We seek the strain along [100] under uniaxial stress for which the volume per atom of NiRu (P4/mmm) equals 12.280 Å³ within 0.008 Å³. The calculations are done with PET-OMat-S using UPET. Calculations could be carried out at -1.5, 0, +1.5 and +3 % and at no other settings.

The first run, at 0 %, gives 12.334 Å³.

The result so far is too high. It is known that stretching a crystal usually gives it more volume. The next run therefore uses -1.5 %. It gives 12.283 Å³. This is close enough to the target value of 12.280 Å³. The search therefore ends.